### Searching among crystals of two elements for a chosen maximum zone-centre phonon frequency without LO shift

Which of 9 crystals of two elements reaches a maximum zone-centre phonon frequency without LO shift of 731 cm⁻¹, within 40 cm⁻¹? To answer this, I computed the maximum zone-centre phonon frequency without LO shift of one candidate at a time with HSE06+D3(BJ) in the unnamed plane-wave code.

Table 1 lists the mean nearest-neighbour distance of each candidate, taken from earlier calculations.

```
candidate         mean nearest-neighbour distance (Å)
SnO2 (CdI2 type)                                 2.08
In2O3 (Cmc2_1)                                   2.09
SiO2 (CdI2 type)                                 1.78
SO2 (Aea2)                                       1.43
TeO2 (Aea2)                                      1.89
GeO2 (CdI2 type)                                 1.90
SnS2 (P6_3/mmc)                                  2.58
GaS (C2/m)                                       2.32
H5C7 (P2_1)                                      1.14
```

Within crystals of two elements, earlier calculations show that the maximum zone-centre phonon frequency without LO shift mostly moves against the mean nearest-neighbour distance, such that a larger mean nearest-neighbour distance means a lower maximum zone-centre phonon frequency without LO shift. The search followed this trend. The first candidate was SnO2, for which I obtained a maximum zone-centre phonon frequency without LO shift of 541 cm⁻¹. The result lies below the target, which calls for a smaller mean nearest-neighbour distance. I took GeO2, at 1.90 Å, and its calculation gave 640 cm⁻¹. A straight line through the last two results puts the target at a mean nearest-neighbour distance of about 1.73 Å. Of the remaining candidates, SiO2 comes closest, at 1.78 Å, and it gave 879 cm⁻¹. Drawing a straight line through the two most recent points, I expect the target at a mean nearest-neighbour distance of roughly 1.85 Å. I therefore calculated TeO2, whose mean nearest-neighbour distance of 1.89 Å is the closest left, and obtained 664 cm⁻¹. The search did not yield a crystal with the target value of 731 cm⁻¹. From the trend in my results and the rule I followed, the mean nearest-neighbour distance of such a crystal should lie between 1.78 Å and 1.89 Å, but no candidate that I have not yet computed falls there. The closest was TeO2, with 664 cm⁻¹.